**Finding the pressure that gives In8SiGeO16 (P-1) a desired mean nearest-neighbour distance**

For In8SiGeO16 (P-1), we searched for the pressure that brings the mean nearest-neighbour distance to 1.9813 Å, allowing a deviation of 0.0010 Å, using MACE-MPA-0+D3(BJ) as implemented in MACE. Runs are available at 0, 2, 4 and 6 GPa and at no other settings.

A first run at 4 GPa returns 1.9724 Å. The value so far is too low. Since pressure usually brings the atoms closer together, the next run moved to 2 GPa, which gave 1.9776 Å. Following a straight line through the two most recent runs, we expect the target around 0.6 GPa. At 0 GPa, the nearest available setting, we obtain 1.9843 Å. We could not find a setting within the tolerance of the target. The neighbouring settings 0 GPa and 2 GPa give results on either side of 1.9813 Å, and 0 GPa is the closer one at 1.9843 Å. A linear estimate between them reaches the target near 0.9 GPa.